This memo tracks a search: for TlPt5Si (P4/mmm), what biaxial strain in the (001) plane brings the density to 17.137 g/cm³ within 0.010 g/cm³? Each run uses SevenNet-0 in SevenNet 0.13.0. For this study, runs are limited to 0, +0.75, +1.5 and +2.25 %, with nothing in between.

The first run, at +1.5 %, gives 17.009 g/cm³.

So far the result is too low. We know that stretching a crystal usually lowers its density, so that points to +0.75 % as the next setting. It gives 17.076 g/cm³.

The straight line through the two most recent runs hits the target around +0.07 %. At 0 %, the nearest available setting, we get 17.139 g/cm³.

The search ends here, since this is within the tolerance. Total: three runs.

For reference, here are all the runs described above, in the order they were made:

```
strain (%),density (g/cm³)
1.5,17.009
0.75,17.076
0,17.139
```